## Finding the biaxial strain in the (100) plane that gives TaAl3 (I4/mmm) the wanted mean nearest-neighbour distance

The question here is at which biaxial strain in the (100) plane the mean nearest-neighbour distance of TaAl3 (I4/mmm) reaches 2.706 Å, within 0.001 Å. I answer it with calculations using r2SCAN in VASP. The setup allows runs at -1.5, -1, -0.5 and 0 %, with no settings in between or beyond these.

The run at 0 % comes out at 2.711 Å.

The value so far is too high. Since stretching a crystal usually moves its atoms apart, the next run moves to -0.5 %, which gives 2.709 Å.

The direction was right, the step too short. At -1.5 % the value is 2.703 Å.

The straight line through the two latest points crosses the target at roughly -1.00 %. At -1 %, the nearest setting, the value is 2.706 Å.

The result is within the tolerance, so no further runs are needed. The search took four runs in total.